# The biaxial strain in the (10-10) plane at which Ru3Re (P6_3/mmc) reaches a given volume per atom

To find the biaxial strain in the (10-10) plane at which Ru3Re (P6_3/mmc) has a volume per atom of 13.728 Å³ (within 0.020 Å³), calculations were run with PET-OMAD-S using UPET. Within this data set, results can only be looked up at 0, +0.75, +1.5 and +2.25 %.

The first setting tried is +1.5 %, and the result is 13.861 Å³. At this point the value is too high. The search continues on the side given by the fact that stretching a crystal usually gives it more volume, which leads to 0 % and a result of 13.593 Å³. Drawing a straight line through the last two results puts the target near +0.76 %. The closest setting that can be used is +0.75 %, and it gives 13.726 Å³. This meets the target of 13.728 Å³ within the tolerance. The search took three runs in total.